The aim is a volume per atom of 11.903 Å³ for ZrN (rock salt), within 0.030 Å³. The pressure required is searched for with r2SCAN in the unnamed code. Calculations are available for 0, 4, 8 and 16 GPa only.

Starting at 0 GPa, a value of 12.059 Å³ is obtained. The result is too high, and pressure lowers the volume per atom. The next setting is therefore 4 GPa, for which 11.882 Å³ is obtained.

This is within the tolerance, and the search is ended. For exactly 11.903 Å³, interpolation between the runs suggests a setting of about 3.53 GPa.